I search for the strain along [0001] under uniaxial stress that gives ZrSiC2 (R3m) a volume per atom of 13.44 Å³ (tolerance 0.01 Å³), calculating with PET-MAD-S 1.6 in UPET. The settings available to me are -0.8, 0, +0.8 and +1.6 %, and no others.

Starting point: −0.8 %, giving 13.35 Å³.

Stretching a crystal usually gives it more volume. With the current value too low, that points me to +0.8 %, and the run there gives 13.44 Å³. The run at +0.8 % gives 13.44 Å³, which meets the target. I stop here after two runs.